Using CP2K with PBE, a series of runs is made to locate the strain along [100] under uniaxial stress at which the volume per atom of WMoO6 (P4mm) matches 14.40 Å³ to within 0.01 Å³. Only the settings -1.5, 0, +1.5 and +3 % are available for these runs.

The search begins at 0 %, where the value is 14.36 Å³. It is known that stretching a crystal usually gives it more volume. With the present value too low, the search therefore moves to +3 %, which returns 14.44 Å³. Fitting a straight line to the last two results puts the target at roughly +1.5 %. The closest setting that can be used is +1.5 %, and it gives 14.40 Å³. The target is reached to within tolerance, and the search ends.